The biaxial strain in the (001) plane at which Ir (fcc) attains a prescribed strain normal to the plane

Calculations with PET-OMat-S, carried out in UPET, are used to find the biaxial strain in the (001) plane at which Ir (fcc) has a strain normal to the plane of −1.22 %, to within 0.20 %. At settings other than -3, -1.5, +1.5 and +3 %, no runs could be done.

A first run is made at +3 %. It gives −2.28 %. The current result is too low, and a crystal that is stretched in a plane usually gets thinner across it. This fixes the side on which the next setting is chosen. At −1.5 % the calculation gives 1.19 %. A straight line fitted through the two latest points meets the target near +1.6 %. The closest setting available, +1.5 %, yields −1.18 %. The deviation from the target is now within the tolerance, and the search is concluded.